The density of Ba2TaBiO6 (Fm-3m) as a function of strain along [001] under uniaxial stress

We search for the strain along [001] under uniaxial stress that brings the density of Ba2TaBiO6 (Fm-3m) to 7.943 g/cm³, with a tolerance of 0.008 g/cm³. Each run uses PET-MAD-S 1.6+D3(BJ) in UPET 0.3.1. Only the settings -1.5, -0.75, 0, +0.75 and +1.5 % are available for runs.

At 0 %, the first calculation yields 8.021 g/cm³.

So far the result is too high. We know that stretching a crystal usually lowers its density. This points to +0.75 % as the next setting, which gives 7.983 g/cm³.

From the last two runs, a linear estimate gives roughly +1.54 %. The nearest setting is +1.5 %, with a result of 7.945 g/cm³.

This meets the target of 7.943 g/cm³ within the tolerance, and the search stops.